Candidates: 8 crystals of space group Amm2. Wanted: a volume per atom of 16.635 Å³, tolerance 0.500 Å³. The volume per atom is computed candidate by candidate with LDA in CP2K 2026.2.

The table lists the mean atomic mass of all candidates, known beforehand.

| candidate | mean atomic mass (u) |
|---|---|
| Mg6SnSb | 48.29 |
| PbZrO3 | 69.28 |
| AlGaB2N4 | 21.79 |
| CdSn3O4 | 66.57 |
| ZrMoH | 62.73 |
| InFeH2O4 | 29.58 |
| KYSn2O6 | 46.14 |
| La2I3Br3 | 112.28 |

Guide for this search: among crystals of space group Amm2, those with a higher mean atomic mass mostly have a larger volume per atom. This comes from earlier results.

Starting candidate: AlGaB2N4, with 8.042 Å³.

The result is below the target. KYSn2O6 has a higher mean atomic mass (46.14 u) and is tried next. It gives 12.679 Å³.

A straight line through the last two results puts the target at a mean atomic mass of about 66.91 u. CdSn3O4 comes nearest among those left, at 66.57 u. It gives 16.387 Å³.

This crystal fits. The search is complete after three runs.